This workflow searches 17 films that contain silver for an ionisation energy of 6.743 eV, accepting results within 0.080 eV. Each candidate is calculated in turn with HSE06@PBE in GPAW 26.7.0. Structural relaxation was carried out separately, using PBEsol, before the properties were calculated.

Each candidate's band gap has already been calculated. The values are summarised in the table below.

| candidate | crystal structure | film | band gap (eV) |
|---|---|---|---|
| AgBi2S3Cl(010) | P2_1/m | 9.9 Å | 2.1 |
| InAgO2(11-20) | R-3m | 9.9 Å | 1.6 |
| AgHF2(11-20) | R-3m | 3.7 Å | 4.5 |
| Na3Ag2I5(110) | – | 11 Å, Ag at the surface | 2.8 |
| YAgTe2(100) | P-42_1m | 6.9 Å | 2.1 |
| AgCl(10-10) | wurtzite | 10.9 Å | 2.8 |
| AgPS3(010) | C2/m | 13.5 Å | 2.6 |
| LiAgCl2(10-10) | R-3m | 6.5 Å | 2.7 |
| Ag2Se(010) | Cmcm | 15.5 Å | 1.6 |
| Na2AgH3S3(100) | – | 11 Å, Ag at the surface | 2.9 |
| Ag2GeS3(100) | Cmc2_1 | 17.5 Å | 1.9 |
| LiAgTe(110) | half-Heusler | 6.9 Å | 1.4 |
| AgGaS2(110) | I-42d | 10.0 Å | 2.8 |
| Na4Ag2S3(111) | – | 11 Å, Ag at the surface | 1.8 |
| GaAgSe2(110) | I-42d | 4.2 Å | 3.2 |
| NaAgBrCl(11-20) | R3m | 8.1 Å | 3.7 |
| Na2In3AgS6(010) | C2/m | 17.0 Å | 2.2 |

The search draws on a trend seen in earlier results for films that contain silver, where a larger band gap mostly comes with a higher ionisation energy. The first candidate is Ag2GeS3(100), with a calculated ionisation energy of 6.321 eV. The result lies below the target. We therefore move to a larger band gap and try Na2In3AgS6(010) (2.2 eV), which gives 5.591 eV. The result for Na2In3AgS6(010) moved away from the target, contrary to the rule of thumb, so the band gap does not determine the outcome on its own. The search continues. As the value falls short of the target, a crystal with a larger band gap is chosen next. This is GaAgSe2(110), at 3.2 eV, and the result is 6.668 eV. The value is close enough to 6.743 eV, so this is the crystal required.